**Screening crystals of two elements for a desired minimum direct gap**

The question considered here is which of 9 crystals of two elements reaches a minimum direct gap of 12.6 eV to within 0.5 eV. Calculations in the unnamed code with DD-r2SCANH address it, candidate by candidate. The crystal structures used in these calculations had previously been relaxed with HSE06+D3. Each candidate is listed below together with its mean atomic mass, which is already known.

| candidate | mean atomic mass (u) |
|---|---|
| Te2C (P4_2/mnm) | 89.1 |
| SiF4 (C2/c) | 20.8 |
| PtS2 (CdI2 type) | 86.4 |
| CO2 (P4_2/mnm) | 14.7 |
| Se2C (P4_2/mnm) | 56.7 |
| C11F7 (C2/m) | 14.7 |
| CS2 (P4_2/mnm) | 25.4 |
| CO2 (rutile) | 14.7 |
| CF4 (C2/c) | 17.6 |

Among crystals of two elements, a higher mean atomic mass has generally been found to accompany a smaller minimum direct gap in earlier results. The selection of candidates is guided accordingly. As the first candidate, PtS2 is calculated, yielding a minimum direct gap of 1.5 eV. Since the result falls short of the target, the next candidate is chosen with a lower mean atomic mass. This is CS2, with a mean atomic mass of 25.4 u, and its calculation yields 5.7 eV. This value is too low, so a crystal with a lower mean atomic mass is considered next: CO2 (P4_2/mnm), whose mean atomic mass is 14.7 u. It gives 12.4 eV. The result matches the target of 12.6 eV within the tolerance, so this crystal is identified as the one sought.